For IrRu3 (P-3m1), we search for the biaxial strain in the (11-20) plane that gives an in-plane stress of -8.3 GPa within 1.0 GPa. The runs use r2SCAN in VASP. Calculations are available only at -2, -1, +1 and +2 %.

A first run at -2 % yields -15.6 GPa. The current result is too low. It is known that more stretching needs more tensile stress. The search therefore moves to -1 %, which gives -7.6 GPa. The tolerance is met, and the search ends here. Interpolated, the setting for exactly -8.3 GPa is about -1.09 %.